On the biaxial strain in the (100) plane required for a specified volume per atom in Cd2Sn4Se3S3 (P2/m)

At which biaxial strain in the (100) plane does the volume per atom of Cd2Sn4Se3S3 (P2/m) come to 24.267 Å³, within a tolerance of 0.030 Å³? Calculations with PBEsol, carried out in VASP, are used to answer this. Runs were possible at 0, +1, +2 and +3 % only, and the discussion below is confined to these settings.

Beginning at 0 %, the first run returns 23.816 Å³. At +1 %, the calculation gives 24.040 Å³. This setting was selected because the preceding value was too low and because stretching a crystal usually gives it more volume. Drawing a straight line through the two most recent results, the target would be met at approximately +2.0 %. The calculation is therefore made at +2 %, the nearest available setting, and gives 24.272 Å³. As this value is within the tolerance of the target, the search is concluded, having required three runs in total.